We seek, among 9 crystals of space group P4/nmm that contain fluorine, one with a volume per atom of 16.93 Å³ (tolerance 0.30 Å³). Candidates are calculated one by one with PET-OMat-S+D3(BJ) in UPET.

The candidates are listed below with their mean atomic mass, which is known beforehand.

| candidate | mean atomic mass (u) |
|---|---|
| CaBiS2F | 66 |
| BaIF | 94 |
| BaSnF4 | 55 |
| BaCdSbF | 98 |
| BaClF | 64 |
| BaBrF | 79 |
| CaClF | 32 |
| LaSF | 63 |
| LaOF | 58 |

For crystals of space group P4/nmm that contain fluorine, earlier results show the volume per atom is mostly larger where the mean atomic mass is higher. That points the way.

1. The first candidate is LaSF. Its volume per atom comes out at 18.71 Å³.
2. The value is too high. Moving to a lower mean atomic mass, BaSnF4 (55 u) gives 17.46 Å³.
3. Since the value exceeds the target, we choose a lower mean atomic mass: CaClF (32 u), which gives 17.00 Å³.

This is the crystal we were looking for, so the search ends here.